The search covers 11 crystals that contain germanium. Maximum zone-centre phonon frequency without LO shift is calculated successively with rev-vdW-DF2 in VASP until a value within 20.00 cm⁻¹ of 649.68 cm⁻¹ is found.

Mean atomic mass is already known for each candidate:

| candidate | mean atomic mass (u) |
|---|---|
| Ge4TeSe3 (Pm) | 82 |
| Ge3I4Br2 (P-3m1) | 98 |
| MgGeN2 (P3m1) | 31 |
| GeS (Pnma) | 52 |
| GePbCO (P3m1) | 77 |
| GeC (P6_3/mmc) | 42 |
| La2GeBr2 (R-3m) | 102 |
| Re3Ge (Pm-3n) | 158 |
| GeBi2Sb2Te7 (P-3m1) | 136 |
| Ga2Ge2O5 (P-3m1) | 41 |
| Ge2O3 (Cmcm) | 39 |

Among crystals that contain germanium, a higher mean atomic mass has mostly gone with a lower maximum zone-centre phonon frequency without LO shift in earlier results, and the search uses this.

GeBi2Sb2Te7 is calculated first. Result: 162.99 cm⁻¹.

Too low. Next candidate with a lower mean atomic mass: GeS (52 u), result 314.39 cm⁻¹.

This is too low, so a crystal with a lower mean atomic mass is next: MgGeN2, with 31 u. It gives 797.62 cm⁻¹.

A straight line through the last two results puts the target at a mean atomic mass of about 37 u. Of the candidates left, Ge2O3 comes nearest, at 39 u, and it gives 650.62 cm⁻¹.

This is the crystal being searched for, and the search ends.